## HgSe (P3_221): finding the pressure that gives a chosen density

The question here is at which pressure the density of HgSe (P3_221) reaches 9.024 g/cm³, within 0.030 g/cm³. We answer it with PET-MAD-S 1.6+D3(BJ) calculations in UPET. The available settings for this search are 0, 0.5, 1 and 2 GPa, so the answer has to be taken from these alone.

A first calculation at 2 GPa gives a value of 9.264 g/cm³.

With the value too high, the choice of the next setting follows from the fact that pressure raises the density. Accordingly, 0.5 GPa is tried next, and it yields 8.861 g/cm³.

Drawing a straight line through the two most recent points gives roughly 1.11 GPa for the target. The closest setting we can use is 1 GPa, and it yields 9.009 g/cm³.

The search is therefore complete after three runs.

For reference, every run from the preceding steps is collected here in chronological order.

\begin{tabular}{lr}
\hline
pressure (GPa) & density (g/cm³) \\
\hline
2 & 9.264 \\
0.5 & 8.861 \\
1 & 9.009 \\
\hline
\end{tabular}